We have 9 films that contain oxygen and want the one with an electron affinity of 1.72 eV, allowing 0.10 eV. The electron affinity is calculated with PBEsol in the unnamed plane-wave code for one candidate at a time.

We start from the band gap of each candidate, which earlier calculations provide. The values are collected below.

```
candidate	crystal structure	film	band gap (eV)
ZnGeO3(10-11)	R-3	8.2 Å	1.7
Ba2YNbO6(110)	Fm-3m	6.0 Å	2.4
WPbO4(001)	I4_1/a	6.0 Å	3.5
Y2ZnNiO6(11-20)	R-3	5.4 Å	0.3
ScIn2Cu3O6(010)	C2/m	9.8 Å	0.7
PaYO4(110)	I4_1/amd	5.7 Å	2.9
SnO2(0001)	P3_121	12.5 Å	1.5
Cd2Ag3BiO6(010)	C2/m	5.1 Å	0.2
Bi2SeO6(110)	Ccce	8.0 Å	2.6
```

We pick candidates with one trend in mind. In earlier results for films that contain oxygen, a larger band gap mostly came with a smaller electron affinity.

1. Our first run is for ScIn2Cu3O6(010), which gives 3.75 eV.
2. Since we are above the target, we move to a larger band gap and try Ba2YNbO6(110), with a band gap of 2.4 eV. This gives 2.62 eV.
3. That is too high, so the next candidate should have a larger band gap: PaYO4(110), with 2.9 eV. It gives 1.71 eV.

This lies within the tolerance of the target, so we have found our crystal.